## Adjustment of the pressure to reach a chosen density for Sb2TeSe2 (R-3m)

Target: a density of 6.23 g/cm³ for Sb2TeSe2 (R-3m), within 0.02 g/cm³. The setting varied is pressure, and each run is carried out with HSE06+D3 in VASP. Calculations can be carried out only at 0, 0.5, 1 and 2 GPa, so any answer is restricted to these settings.

The search begins with a run at 0 GPa. The result is 6.12 g/cm³. At this point the result is too low. It is known that pressure raises the density, so the search moves to 1 GPa, obtaining 6.32 g/cm³. Drawing a straight line through the two most recent points suggests about 0.55 GPa. The closest setting that can be used is 0.5 GPa, yielding 6.23 g/cm³. This lies within the tolerance, so the search ends.